Among 15 films that contain yttrium, we search for an ionisation energy of 4.09 eV, with a tolerance of 0.10 eV. The ionisation energy is calculated for one candidate after another, with r2SCAN in VASP. The relaxation of the structures was done beforehand, with PBEsol. For each candidate, the band gap is already known from earlier calculations. The table shows these values.

| candidate | crystal structure | film | band gap (eV) |
|---|---|---|---|
| La3YO6(010) | Cm | 5.8 Å | 3.029 |
| La2YCu3O6(110) | C2/m | 7.2 Å | 2.674 |
| Y2ScAlN4(010) | C2/m | 8.1 Å | 0.939 |
| LaYO3(010) | P2_1/m | 5.6 Å | 2.972 |
| Y3P3S2O10(100) | – | 10 Å, S at the surface | 3.277 |
| Ba2YNbO6(110) | – | 9 Å, O at the surface | 2.755 |
| Y2Sc3N5(110) | I4/mmm | 9.3 Å | 0.456 |
| YScIn2N4(11-20) | – | 7 Å, Y at the surface | 1.483 |
| YSc3InN5(010) | Imm2 | 4.6 Å | 1.492 |
| YScAlN3(11-20) | P3m1 | 8.0 Å | 1.051 |
| Y2MgC2(11-20) | P-6m2 | 7.5 Å | 0.201 |
| YCuSO(11-20) | R3m | 11.4 Å | 1.834 |
| Y6Sc3Al3Se4O14(11-20) | – | 8 Å, Se at the surface | 2.927 |
| Y2Al5In3N10(11-20) | – | 8 Å, Y at the surface | 1.843 |
| YAlO3(11-20) | – | 8 Å, O at the surface | 4.636 |

Earlier results for films that contain yttrium show a trend. Those with a larger band gap mostly have a higher ionisation energy. I used this to choose the next candidate. We start with YAlO3(11-20). The result is 6.75 eV. This is too high. So we pick a crystal with a smaller band gap: Y2Al5In3N10(11-20), with 1.843 eV. It gives 3.71 eV. This is too low. So we pick a crystal with a larger band gap: La2YCu3O6(110), with 2.674 eV. It gives 4.09 eV. With 4.09 eV, La2YCu3O6(110) meets the target. The search took three runs in total.